## Finding a target Young's modulus among crystals that contain magnesium

This page records a search among 13 crystals that contain magnesium for a Young's modulus of 286.8 GPa, within 10.0 GPa. Each candidate is calculated in turn with r2SCAN in the unnamed plane-wave code. The mean nearest-neighbour distance of each candidate, known from earlier calculations, is listed in the table below.

| candidate | structure | mean nearest-neighbour distance (Å) |
|---|---|---|
| MgZnSe2 | P3m1 | 2.485 |
| MgB2 | P6/mmm | 2.012 |
| NaMgF3 | Pnma | 2.039 |
| Mg3Bi2 | P-3m1 | 2.957 |
| Ca2Mg4TeS5 | C2/m | 2.676 |
| MgZn3O4 | P3m1 | 1.970 |
| MgZn2O3 | P3m1 | 1.970 |
| MgSn2Sb2 | R-3m | 2.973 |
| MgZnSi2O6 | R3 | 1.811 |
| MgCd3Se2S2 | P3m1 | 2.550 |
| MgBe7C4 | P-43m | 1.917 |
| La4MgZn3 | Im-3m | 3.293 |
| Mg2SnO4 | spinel | 2.000 |

Earlier results for crystals that contain magnesium show that those with a larger mean nearest-neighbour distance mostly have a lower Young's modulus. This was used to guide the choice of candidates. The first candidate is MgCd3Se2S2, for which 45.1 GPa is obtained. The value lies below the target, and a candidate with a smaller mean nearest-neighbour distance is taken: MgZnSi2O6 (1.811 Å), which gives 281.2 GPa. This crystal matches the target of 286.8 GPa within the tolerance and is taken as the result of the search.